## Among crystals that contain gallium, a crystal with the wanted elastic constant C11

This search covers 14 crystals that contain gallium and looks for an elastic constant C11 of 183 GPa within 8 GPa, using PET-OMat-S as implemented in UPET 0.3.1 for one candidate after another.

The table below lists the formation energy of each candidate, taken from earlier calculations.

```
candidate             formation energy (eV/atom)
AlGa4P5 (I-4)                             -0.462
Hf3Ga3Mo2 (P6_3/mcm)                      -0.393
GaBPN (P3m1)                              -0.424
YAlGa2N4 (P-42m)                          -0.848
GaAuS2 (P-3m1)                            -0.071
GaPt2 (P-62m)                             -0.461
Cr2Ga (I4/mmm)                            -0.029
Ti6GaPb (P-6m2)                           -0.167
Y2GaN3 (I4/mmm)                           -1.078
Al2GaB2N5 (R3m)                           -0.836
AlGa4As3P2 (I-4m2)                        -0.389
GaCu2Ag (F-43m)                            0.025
Ga3CoCu (P3m1)                            -0.219
Al4GaCo5 (P4/mmm)                         -0.540
```

Earlier results tell us that for crystals that contain gallium, the elastic constant C11 is mostly lower when the formation energy is higher. That guides the choice here.

We start with YAlGa2N4, which gives 207 GPa. Above target, so we go to Al2GaB2N5, whose formation energy is higher at -0.836 eV/atom. Result: 336 GPa. The result for Al2GaB2N5 moved away from the target, against the rule of thumb, so the formation energy is not all that counts. We carry on with the search. To bring the value down we choose a higher formation energy: Ga3CoCu has -0.219 eV/atom and gives 183 GPa. The result lies within the tolerance, so this crystal is the one we wanted.